Strain along [100] under uniaxial stress required for a target density in ZrHfTi2O8 (Cmm2)

Which strain along [100] under uniaxial stress brings the density of ZrHfTi2O8 (Cmm2) to 5.964 g/cm³, within 0.004 g/cm³? r2SCAN calculations in the unnamed code are made at several settings to find out. Runs are available only at -1, -0.5, 0, +0.5 and +1 %.

Starting at 0 % gives a value of 5.919 g/cm³. So far the value was too low. The next setting, -0.5 %, lies on the side indicated by the fact that stretching a crystal usually lowers its density. Its result was 5.941 g/cm³.

A linear estimate from the last two results puts the target near -1.02 %. The closest setting is -1 %, which gives 5.963 g/cm³. The target of 5.964 g/cm³ is met within the tolerance, and the search is complete.